Among 10 films with (11-20) faces that contain oxygen, which one has an electron affinity of 1.8 eV, to within 0.1 eV? Candidates are calculated one after the other with PBEsol in VASP.

Values of the band gap from earlier calculations are available for each candidate and are shown in the table below.

```
candidate         crystal structure                    film  band gap (eV)
LaGdO3(11-20)                  P3m1                   7.6 Å           2.68
MgZn2O3(11-20)                 P3m1                   8.1 Å           1.67
AlInCdO4(11-20)                 R3m                   6.6 Å           1.33
La2ZnNiO6(11-20)                R-3                  11.0 Å           0.52
ScZnAlO4(11-20)                 R3m                   6.5 Å           2.59
La2SO2(11-20)                 P-3m1                   4.0 Å           2.84
ZnGaTlO4(11-20)                 R3m                   8.5 Å           0.50
AlAgO2(11-20)                  R-3m                   4.3 Å           1.50
La2MgHfO6(11-20)                  –  11 Å, O at the surface           3.84
HfCdO3(11-20)                   R3c                   5.5 Å           2.07
```

The selection of candidates is guided by earlier results for films with (11-20) faces that contain oxygen, in which a larger band gap mostly goes with a smaller electron affinity. The search begins with AlInCdO4(11-20). Its electron affinity is calculated to be 4.8 eV. The target has been exceeded, which calls for a larger band gap. The next candidate is La2SO2(11-20), with 2.84 eV, and the result is 1.8 eV. This crystal meets the criterion, and no further candidates need to be examined.